The task is to find, among 10 crystals of space group R3, one with a band gap of 1.4 eV ± 0.1 eV. Candidates are calculated one by one with PBEsol in FLEUR MaX-R8.1. The crystal structures used here were relaxed beforehand with PBE. For all candidates the mean atomic mass is known in advance.

| candidate | mean atomic mass (u) |
|---|---|
| Co6NiPtSi8 | 52 |
| Al2GaInSe6 | 71 |
| Si7Ge | 34 |
| NiAuSn2 | 123 |
| Li2GeTeO6 | 31 |
| Co3NiSn4 | 89 |
| LaYCr2O6 | 43 |
| NaLiTaNbO6 | 40 |
| Sc3GaO6 | 30 |
| Zn2GePbO6 | 51 |

Earlier results for crystals of space group R3 show that a higher mean atomic mass mostly goes with a smaller band gap. This guides the choice among the candidates. The search starts with Li2GeTeO6, whose band gap is 1.8 eV. The result lies above the target. Next is NaLiTaNbO6, with a higher mean atomic mass of 40 u. It gives 3.2 eV. The result for NaLiTaNbO6 moved away from the target, against the rule of thumb. So the mean atomic mass is not all that counts. The search goes on. To bring the value down, we select Co3NiSn4, whose mean atomic mass of 89 u is higher, and obtain 0.0 eV. Joining the last two results with a straight line gives a target mean atomic mass of about 68 u. Next is Al2GaInSe6, the closest left at 71 u. It gives 0.0 eV. The result is below the target, so a crystal with a lower mean atomic mass comes next. This is LaYCr2O6, with 43 u. Its result is 1.4 eV. This is the crystal that was sought. The search ends.